## Finding the strain along [010] under uniaxial stress that gives HfTiMo2C4 (C2/m) a chosen density

The aim is to find the strain along [010] under uniaxial stress at which HfTiMo2C4 (C2/m) has a density of 9.08 g/cm³, within 0.01 g/cm³. Each run is a PET-MAD-S 1.6 calculation in UPET 0.3.1. The search is limited to the settings -3, -2, -1 and 0 %, since runs are possible there and nowhere else.

The first run, at 0 %, gives 8.98 g/cm³.

The current result is too low, and stretching a crystal usually lowers its density. The search therefore continues with -1 %, which gives 9.01 g/cm³.

A linear estimate from the last two runs points to about -3.3 %. The closest setting on offer is -3 %. It gives 9.08 g/cm³.

This is within the tolerance. The search is complete.

The runs above are gathered in one table, in the order of calculation.

```
strain (%),density (g/cm³)
0,8.98
-1,9.01
-3,9.08
```